For ZrMo2N3 (Cmc2_1), the longitudinal speed of sound is to reach 6.59 km/s, within 0.04 km/s. The share of Mo replaced by W needed for this is found with PET-MAD-S 1.6 calculations in UPET. The available runs are limited to 25, 50, 75 and 100 %.

A first run is made at 100 %. The result is 6.36 km/s.
The opening run used the extreme setting at one end. Its result was too low. So the search moves inward to 75 %. This gives 6.48 km/s.
A linear estimate from the last two runs puts the target near 52 %. The closest available setting is 50 %, which gives 6.68 km/s.
The search ends without a match. 50 % and 75 % are adjacent settings, and their results bracket 6.59 km/s. Neither is close enough. 50 % comes closest, at 6.68 km/s. Between the two, a straight line crosses 6.59 km/s at about 61 %.

The table that follows summarises the runs. Their order is the order of calculation.

| share replaced (%) | longitudinal speed of sound (km/s) |
|---|---|
| 100 | 6.36 |
| 75 | 6.48 |
| 50 | 6.68 |